To locate the pressure at which TaCrC2 (P-6m2) attains a mean nearest-neighbour distance of 2.01 Å within 0.01 Å, we performed PBE calculations in Quantum ESPRESSO at several settings. Only the settings 0, 5, 10 and 20 GPa are admissible in the runs, which means that the search proceeds over these values alone.

We begin at 0 GPa, where the calculation yields 2.06 Å. As the current result is too high and pressure usually brings the atoms closer together, the search continues on the side this indicates, with 10 GPa. That run gives 2.04 Å. A linear estimate based on the two latest runs puts the target near 25.0 GPa. Running at 20 GPa, the nearest available setting, we obtain 2.01 Å. The result therefore agrees with the target of 2.01 Å within the tolerance, and no further runs are needed.